## Ru (hcp): choice of biaxial strain in the (0001) plane for a target volume per atom

For Ru (hcp), the biaxial strain in the (0001) plane is varied until the volume per atom comes within 0.1 Å³ of 14.4 Å³. All runs use EAM in LAMMPS. The choice of setting is limited to 0, +1, +2 and +3 %.

First run: 13.6 Å³ at 0 %.
So far the result is too low. Since stretching a crystal usually gives it more volume, the search moves to +2 %. The value there is 14.2 Å³.
The last two points, joined by a straight line, meet the target at about +2.7 %. The closest setting on offer is +3 %. There the value is 14.4 Å³.
+3 % gives 14.4 Å³, which matches 14.4 Å³ within the tolerance. The search used three runs.

The table below lists every run in chronological order.

| strain (%) | volume per atom (Å³) |
|---|---|
| 0 | 13.6 |
| 2 | 14.2 |
| 3 | 14.4 |